Tuning the density of W3Mo5 (Cmm2) by strain along [100] under uniaxial stress

Which strain along [100] under uniaxial stress gives W3Mo5 (Cmm2) a density of 13.40 g/cm³, within 0.01 g/cm³? Runs with r2SCAN in VASP 6.6.1 settle it. The available settings are 0, +1.2, +2.4 and +3.6 %, and no others can be run.

Starting at 0 % gives 13.54 g/cm³. +1.2 % comes next, because stretching a crystal usually lowers its density and the value so far is too high. It gives 13.47 g/cm³. By a straight line through the last two points, the target lies at about +2.4 %. +2.4 % is the nearest setting and gives 13.40 g/cm³. Close enough to the target. Search finished after three runs.